### A target band gap among crystals of four elements

Among 9 crystals of four elements, which reaches a band gap of 1.193 eV to within 0.050 eV? Calculations with VASP 6.6.1 at the optPBE-vdW level, one crystal at a time, decide it. These calculations use structures relaxed with HSE06. Known values of the mean atomic mass for the candidates:

```
candidate   structure  mean atomic mass (u)
ScInCu2S4      P222_1                    52
Zn4CdSe3S2        R3m                    67
Li2ScInS4      P222_1                    38
Ga2In2Te5S         Cm                   104
InAgTeSe           P1                   107
ZnCd4Te4Se      I-4m2                   110
ScInAg2S4      P222_1                    63
BaAgSeF        P4/nmm                    86
InAgTeSe           Pc                   107
```

For crystals of four elements, earlier results mostly pair a higher mean atomic mass with a smaller band gap, and this guides the search.

The search begins with Ga2In2Te5S, at 0.000 eV.

Since the value is too low, we pick Zn4CdSe3S2 with its lower mean atomic mass (67 u) and obtain 1.199 eV.

That is within tolerance. This crystal is the one looked for, and the search ends.